The question was at which strain along [100] under uniaxial stress the mean nearest-neighbour distance of Zn2GeSnN4 (Pc) reached 1.9670 Å, within 0.0008 Å. I answered it with calculations using PET-OMat-S in UPET. Runs were possible at -2, -1, 0, +1 and +2 % and at no other settings.

The starting point was 0 %, and the run there gave 1.9688 Å.

With the result too high, I used the fact that stretching a crystal usually moves its atoms apart to pick the side of the next step. −2 % gave 1.9611 Å.

The target lay between the results at −2 % and 0 %, so the next run was at −1 %, between the two. It gave 1.9648 Å.

The target of 1.9670 Å could not be reached with the available settings. It sat between the results for the adjacent settings −1 % and 0 %, neither of which was within the tolerance. 0 % was the closer one, at 1.9688 Å, and linear interpolation suggested about −0.5 %.

The table below lists every run from above, in the order it was made.

```
strain (%)  mean nearest-neighbour distance (Å)
0                                        1.9688
−2                                       1.9611
−1                                       1.9648
```